Objective: identify which of 11 crystals of space group Pm-3m has an elastic constant C11 of 126.5 GPa, within 10.0 GPa. The elastic constant C11 is calculated for one candidate at a time with PET-OMat-S in UPET.

Earlier calculations give the following values of volume per atom for the candidates.

```
candidate	volume per atom (Å³)
CaB6	10.176
SrP6	28.445
Nb15In	18.544
Cu3SbTe4	23.819
Fe3NiP	14.079
Nb4CN3	11.154
ScTi3N4	10.028
Sc3GaC	18.032
Sn	29.429
Ni3AgN	11.145
TiCo3C	10.582
```

Among crystals of space group Pm-3m, a larger volume per atom has mostly gone with a lower elastic constant C11 in earlier results. The next candidate is chosen on this basis. For ScTi3N4, the first crystal calculated, the elastic constant C11 comes out as 491.8 GPa. Above target. Selecting a larger volume per atom: SrP6, volume per atom 28.445 Å³, result 20.9 GPa. Joining the last two results by a straight line gives a volume per atom of about 24.315 Å³ for the target. The closest candidate left is Cu3SbTe4, at 23.819 Å³, which yields 131.3 GPa. The value lies within the tolerance around the target of 126.5 GPa, so this crystal is the one sought.